Searching among crystals that contain nitrogen for a wanted minimum direct gap

Our question: among 14 crystals that contain nitrogen, which one has a minimum direct gap of 5.29 eV, to within 0.10 eV? Each candidate is calculated separately with r2SCAN+rVV10 in VASP. The structures used here were relaxed beforehand with PBEsol, another method. Each candidate's mean atomic mass is known in advance and appears in the table.

```
candidate     structure  mean atomic mass (u)
CsCSN              Pnma                 47.75
YAlN2              R-3m                 35.98
YGaN2              R-3m                 46.66
Cs2Zr2Au2PN3       Fmm2                 91.52
SiGe5N8             I-4                 35.95
Al2InN3            P3m1                 35.13
Sr2ZnN2          I4/mmm                 53.73
Si3N4              P31c                 20.04
Sc3InN4            Pmmn                 38.21
AlGaSbN3             Cc                 43.41
Al2GaInN4          P3m1                 36.82
ScAlGaN3           Imm2                 30.61
AlIn2BN4             Pm                 40.43
Al3InN4          Pmn2_1                 31.47
```

Earlier results tell us something helpful about crystals that contain nitrogen: those with a higher mean atomic mass mostly have a smaller minimum direct gap. We let this guide the search.

Starting with SiGe5N8, we get a minimum direct gap of 2.61 eV.

Too low. The next candidate should have a lower mean atomic mass, so we take Si3N4, at 20.04 u, and get 5.32 eV.

This is within the tolerance of the target, so this crystal is the one we were looking for.